For 11 crystals of space group R3m, the question is which one has a longitudinal speed of sound of 9.410 km/s within 0.200 km/s. Runs use PET-OMAD-S+D3(BJ) with UPET, one crystal at a time.

Earlier calculations provide the mean nearest-neighbour distance for all candidates, as shown here.

```json
[
  {"candidate": "Be3CdSe3S", "mean nearest-neighbour distance (Å)": 2.212},
  {"candidate": "Al7Sb2As5", "mean nearest-neighbour distance (Å)": 2.468},
  {"candidate": "In7Sb2As5", "mean nearest-neighbour distance (Å)": 2.640},
  {"candidate": "Si4SnC5", "mean nearest-neighbour distance (Å)": 1.894},
  {"candidate": "AlInO3", "mean nearest-neighbour distance (Å)": 1.930},
  {"candidate": "Ga7Sb2As5", "mean nearest-neighbour distance (Å)": 2.456},
  {"candidate": "Ga3In2P5", "mean nearest-neighbour distance (Å)": 2.381},
  {"candidate": "Cd5Te2Se2S", "mean nearest-neighbour distance (Å)": 2.608},
  {"candidate": "Si7SnC8", "mean nearest-neighbour distance (Å)": 1.885},
  {"candidate": "Sc2GaIn2N5", "mean nearest-neighbour distance (Å)": 2.209},
  {"candidate": "Sc2AlGa2N5", "mean nearest-neighbour distance (Å)": 2.116}
]
```

In earlier results for crystals of space group R3m, those whose mean nearest-neighbour distance is larger mostly have a lower longitudinal speed of sound. The selection follows this rule, restricted to crystals of space group R3m. First candidate: Sc2AlGa2N5, giving 8.830 km/s. Below target, so a smaller mean nearest-neighbour distance is needed. AlInO3, at 1.930 Å, gives 7.344 km/s. The result for AlInO3 moved away from the target, against the rule of thumb, so the mean nearest-neighbour distance is not all that counts. The search continues. The next candidate, Si7SnC8, has a smaller mean nearest-neighbour distance of 1.885 Å and gives 10.157 km/s. This is too high, so a crystal with a larger mean nearest-neighbour distance is next: Si4SnC5, with 1.894 Å. It gives 9.514 km/s. This crystal is the one that was looked for. No further candidates are checked.